**Biaxial strain in the (0001) plane as a means to set the density of HfV2SiC2 (P3m1)**

At which biaxial strain in the (0001) plane does the density of HfV2SiC2 (P3m1) come to 7.749 g/cm³, within 0.010 g/cm³? This is answered with PBE in GPAW 26.7.0. Values can be obtained at -3.6, -2.4, -1.2 and 0 %, but not in between.

The first setting is 0 %. It gives 7.555 g/cm³.

The next run uses -2.4 % and gives 7.744 g/cm³. This choice follows from the last result, which was too low, and from the fact that stretching a crystal usually lowers its density. This is within the tolerance. The search ends here.